The question is at which strain along [001] under uniaxial stress the transverse strain of Au (fcc) reaches 0.446 %. A tolerance of 0.080 % is allowed. Calculations with PET-OMat-S in UPET answer it. The available settings are -1.6, -0.8, +0.8 and +1.6 %. No others can be used.

At -1.6 %, the first run yields 0.805 %.

The value so far is too high. We know that a crystal that is stretched in one direction usually shrinks across it. The next setting is therefore +0.8 %. It gives -0.389 %.

A straight line through the last two runs reaches the target at about -0.88 %. The nearest available setting is -0.8 %. It gives 0.407 %.

This is close enough. The search is complete after three runs.